Target strain normal to the plane of Hf2Nb2Mo2C5 (Cm): scan over biaxial strain in the (001) plane

The question was at which biaxial strain in the (001) plane the strain normal to the plane of Hf2Nb2Mo2C5 (Cm) would come to −0.54 %, with a tolerance of 0.10 %. Calculations with PBEsol in VASP were used to answer it. Calculations were possible only at -1.6, -0.8, +0.8 and +1.6 %, so the search was restricted to these settings.

At −1.6 %, the first calculation gave 1.09 %. The value at that point was too high. Since a crystal that is stretched in a plane usually gets thinner across it, the next run used +0.8 %, which gave −0.51 %. This was within the tolerance, and the search ended there.